## Determination of the biaxial strain in the (001) plane at which Ge4Se3S (Pm) attains a specified mean nearest-neighbour distance

A value of the biaxial strain in the (001) plane is sought for which Ge4Se3S (Pm) has a mean nearest-neighbour distance of 2.540 Å, within 0.001 Å. The mean nearest-neighbour distance is calculated with rev-vdW-DF2 using VASP. Only the settings -2.4, -1.6, -0.8 and 0 % can be used for runs.

The initial run is carried out at -1.6 % and gives 2.535 Å. A value that is too low has been obtained up to this point. Given that stretching a crystal usually moves its atoms apart, the next run is made at -0.8 %. The result is 2.540 Å. The result agrees with the target, 2.540 Å, to within the tolerance. The search is therefore stopped.